To determine at which strain along [100] under uniaxial stress the mean nearest-neighbour distance of Mn3CuAu2Sn2 (Amm2) comes to 2.821 Å (within 0.002 Å), we performed a series of PBE calculations with VASP. Runs can be carried out only at -1, 0, +1 and +2 %, with no intermediate settings.

The first run, at 0 %, gives 2.791 Å.

With the current value too low, the choice of the next setting follows from the fact that stretching a crystal usually moves its atoms apart. Accordingly, +1 % is calculated next and yields 2.809 Å.

A straight line through the last two runs reaches the target at about +1.7 %. The nearest available setting is +2 %, which gives 2.821 Å.

The result lies close enough to 2.821 Å to fall within the tolerance, and no further runs are needed.